The strain along [0001] under uniaxial stress at which the volume per atom of Mn2CdTe3 (P-6m2) reaches 25.58 Å³, within 0.02 Å³, is determined from PBE calculations performed with VASP. The search was confined to the discrete settings -2, -1, 0, +1 and +2 %.

The search is started at -2 %, where 25.36 Å³ is obtained. The current value was too low. Given that stretching a crystal usually gives it more volume, a run at 0 % was carried out, and 25.51 Å³ was found. A linear estimate from the last two runs places the target near +0.9 %, so the closest available setting, +1 %, is used next and yields 25.59 Å³. The tolerance is therefore satisfied, and the search was completed after three runs.